For Al2GaInO6 (R3), the strain along [11-20] under uniaxial stress that brings the volume per atom to 9.77 Å³ within 0.01 Å³ was sought through calculations with PBEsol in VASP. No settings other than -3, -1.5, 0, +1.5 and +3 % can be used in the calculations.

At -3 %, the first calculation yielded 9.60 Å³. The result up to this point was too low. This, together with the fact that stretching a crystal usually gives it more volume, led to 0 % being calculated next, and 9.71 Å³ was obtained.

A straight line through the last two runs reaches the target at about +1.6 %. The nearest available setting, +1.5 %, gave 9.77 Å³. As this falls within the tolerance, no further settings were examined.